Biaxial strain in the (100) plane and the mean nearest-neighbour distance of HfPtS4 (P2/m): locating a target value

Exercise: at which biaxial strain in the (100) plane does the mean nearest-neighbour distance of HfPtS4 (P2/m) reach 2.450 Å, within 0.001 Å? We answer this with calculations using rev-vdW-DF2 in VASP 6.6.1. The allowed settings are -3.6, -2.4, -1.2 and 0 %. We cannot run a calculation at any other setting.

At 0 %, the first calculation gives 2.452 Å. The value so far is too high. We know that stretching a crystal usually moves its atoms apart. So the next setting is -2.4 %, on the side this points to. It gives 2.443 Å. Between -2.4 % and 0 % the value passes the target. We run at -1.2 % and get 2.447 Å. Compare the neighbouring settings -1.2 % and 0 %. One result lies above 2.450 Å and one below. Neither is within the tolerance, so no setting fits. The nearer result belongs to 0 %: 2.452 Å. A straight line between them meets the target at about -0.5 %.